Target: a surface energy of 2.4 J/m² within 0.1 J/m², among 16 films with (010) faces that contain niobium. Each candidate is calculated in turn with r2SCAN in the unnamed plane-wave code.

Earlier calculations provide the mean nearest-neighbour distance of every candidate, listed below.

```json
[
  {"candidate": "NbAlO4(010)", "crystal structure": "Pbcn", "film": "5.6 Å", "mean nearest-neighbour distance (Å)": 1.7950},
  {"candidate": "ScNbSi2(010)", "crystal structure": "Pmc2_1", "film": "15.6 Å", "mean nearest-neighbour distance (Å)": 2.5257},
  {"candidate": "TaNb2CN2(010)", "crystal structure": "Imm2", "film": "8.8 Å", "mean nearest-neighbour distance (Å)": 2.1395},
  {"candidate": "TiNb2N3(010)", "crystal structure": "Cmcm", "film": "22.9 Å", "mean nearest-neighbour distance (Å)": 2.1573},
  {"candidate": "NbVO5(010)", "crystal structure": "Cm", "film": "7.4 Å", "mean nearest-neighbour distance (Å)": 1.7263},
  {"candidate": "NbWO4(010)", "crystal structure": "Cmmm", "film": "3.5 Å", "mean nearest-neighbour distance (Å)": 1.9556},
  {"candidate": "LiNb2O5(010)", "crystal structure": "Pmmn", "film": "6.1 Å", "mean nearest-neighbour distance (Å)": 1.8833},
  {"candidate": "ScNb2VB4(010)", "crystal structure": "Amm2", "film": "8.3 Å", "mean nearest-neighbour distance (Å)": 2.0417},
  {"candidate": "ZrTiNbN3(010)", "crystal structure": "Imm2", "film": "4.4 Å", "mean nearest-neighbour distance (Å)": 2.1445},
  {"candidate": "HfNbO4(010)", "crystal structure": "Pmmn", "film": "3.6 Å", "mean nearest-neighbour distance (Å)": 1.9732},
  {"candidate": "TiNbSiGe(010)", "crystal structure": "Cm", "film": "5.4 Å", "mean nearest-neighbour distance (Å)": 2.4828},
  {"candidate": "TaNb(010)", "crystal structure": "Cmmm", "film": "9.3 Å", "mean nearest-neighbour distance (Å)": 2.7716},
  {"candidate": "TaNbAl6(010)", "crystal structure": "C2/m", "film": "3.8 Å", "mean nearest-neighbour distance (Å)": 2.6423},
  {"candidate": "TaNbP2(010)", "crystal structure": "Pc", "film": "18.7 Å", "mean nearest-neighbour distance (Å)": 2.5012},
  {"candidate": "HfTaNbC3(010)", "crystal structure": "Imm2", "film": "6.7 Å", "mean nearest-neighbour distance (Å)": 2.1885},
  {"candidate": "NbNiO4(010)", "crystal structure": "P2/c", "film": "10.9 Å", "mean nearest-neighbour distance (Å)": 1.8798}
]
```

Earlier results for films with (010) faces that contain niobium show that a larger mean nearest-neighbour distance mostly goes with a higher surface energy. This guides the choice among the candidates. HfTaNbC3(010) comes first and gives 1.6 J/m². Too low. Next is ScNbSi2(010), whose mean nearest-neighbour distance is larger at 2.5257 Å, giving 2.0 J/m². This is too low, so a crystal with a larger mean nearest-neighbour distance comes next: TaNbAl6(010), with 2.6423 Å. It gives 2.2 J/m². The last two results, joined by a straight line, reach the target at a mean nearest-neighbour distance of about 2.7589 Å. Of the remaining crystals, TaNb(010) with 2.7716 Å is closest. It gives 2.4 J/m². With the result inside the tolerance of the target, this crystal is the one sought. The search took four runs.